The task is to find, among 12 point defects in crystals that contain scandium, one whose maximum gap near the Fermi level is 0.63 eV, within 0.10 eV. I calculate candidates one by one with PBE in the unnamed code. Earlier calculations give the distance to the site's neighbours for each candidate, listed below.

```
candidate   crystal structure                      defect  mean distance to neighbours (Å)
YSc5In2N8                 R3m   C-doped, cell of 48 atoms                             2.29
Sc2InN3                  Immm                      10% Zr                             2.26
YScInN3                  P3m1  Ti-doped, cell of 24 atoms                             2.24
ScAlGa4N6                  Cm   C-doped, cell of 36 atoms                             2.05
ScGaIn2O6                  R3  Ge-doped, cell of 40 atoms                             1.98
ScAlMgO4                  R3m  Zn-doped, cell of 28 atoms                             2.00
LuScSi2O7                  C2  Cl-doped, cell of 33 atoms                             2.12
ScAl2In3N6               P31m  Sn-doped, cell of 36 atoms                             2.10
ScAlIn2N4               P-42m                    6.25% Cd                             2.25
Y2ScInN4                I-4m2   C-doped, cell of 32 atoms                             2.40
ScInSiGeO7                 P1   P-doped, cell of 33 atoms                             2.25
Y2ScAlN4                 R-3m  Si-doped, cell of 32 atoms                             2.54
```

I let earlier results for point defects in crystals that contain scandium guide the choice. In those, the maximum gap near the Fermi level is mostly smaller where the distance to the site's neighbours is larger. First comes P-doped ScInSiGeO7. Its maximum gap near the Fermi level is 0.87 eV. The value is too high. Next is C-doped YSc5In2N8, with a larger distance to the site's neighbours of 2.29 Å, and it gives 0.60 eV. This lies within the tolerance, so the search ends with this crystal after two runs.